**Selection from films that contain silicon by ionisation energy**

The aim was to find which of 9 films that contain silicon had an ionisation energy of 4.668 eV, within 0.100 eV. The ionisation energy was calculated for one candidate at a time with WC in Quantum ESPRESSO 7.5. Before these calculations, the structures had been relaxed with PBEsol. The table below lists the band gap of each candidate, taken from earlier calculations.

| candidate | crystal structure | film | band gap (eV) |
|---|---|---|---|
| Y2Si2O7(110) | C2/m | 16.1 Å | 4.313 |
| SiGeN2O(010) | Cm | 8.9 Å | 1.956 |
| SiGe2H(001) | – | 10 Å, H-capped, H at the surface | 0.828 |
| Si5Ge(11-20) | P3m1 | 7.8 Å, H-capped | 1.106 |
| SiO2(110) | rutile | 5.9 Å | 4.114 |
| Sc2TiSiO7(010) | Cm | 13.0 Å | 3.832 |
| La2Si3N4O3(100) | P-42_1m | 7.8 Å | 1.717 |
| SnSiO4(010) | Cmmm | 12.9 Å | 1.496 |
| SiGe2Br(001) | – | 10 Å, H-capped, Br at the surface | 0.588 |

The choice was guided by earlier results for films that contain silicon, in which a larger band gap mostly went with a higher ionisation energy. For Sc2TiSiO7(010), the first candidate, the ionisation energy came out as 6.269 eV. This was too high, so a crystal with a smaller band gap came next: SiGeN2O(010), whose band gap was 1.956 eV. It gave 6.569 eV. Against the rule of thumb, SiGeN2O(010) took the result further from the target. The band gap was clearly not the only factor, and the search continued. Being too high, the result pointed to a smaller band gap. SiGe2H(001) (0.828 eV) was calculated next and gave 4.560 eV. A linear estimate from the last two results pointed to a band gap of about 0.889 eV. The nearest remaining candidate was Si5Ge(11-20) (1.106 eV), which gave 4.677 eV. This was the crystal that was sought, and the search stopped after four runs.